Matching a required degree of spin polarisation near the Fermi level within crystals that contain aluminium

A degree of spin polarisation near the Fermi level of 11 %, to within 2 %, is sought among 10 crystals that contain aluminium. One candidate at a time is calculated with PBEsol in FLEUR. Prior to these calculations, all structures were relaxed using r2SCAN.

The mean atomic mass of each candidate is already known and is listed below.

```
candidate              mean atomic mass (u)
AlCoRu (half-Heusler)                    62
Al4CoPtRu2 (Cmmm)                        71
AlFeCo2 (Heusler)                        50
AlFe6Si (R-3m)                           49
Al4CoPtRh2 (P4/mmm)                      71
Al2CoRh (P4/mmm)                         54
Al4CoPtIr2 (Cmmm)                        93
AlCoNi (half-Heusler)                    48
Al2CoNi (Heusler)                        43
Al4Co2Pt (Cm)                            60
```

For crystals that contain aluminium, a lower degree of spin polarisation near the Fermi level has mostly been found together with a higher mean atomic mass in earlier results, and candidates are chosen on this basis.

The search is begun with Al4Co2Pt, for which 34 % is obtained.

As the value lies above the target, Al4CoPtRu2 is selected, having a higher mean atomic mass of 71 u. It gives 5 %.

As the value lies below the target, AlCoRu is selected, having a lower mean atomic mass of 62 u. It gives 11 %.

This crystal is accordingly taken as the one that was looked for, and no further crystals are examined.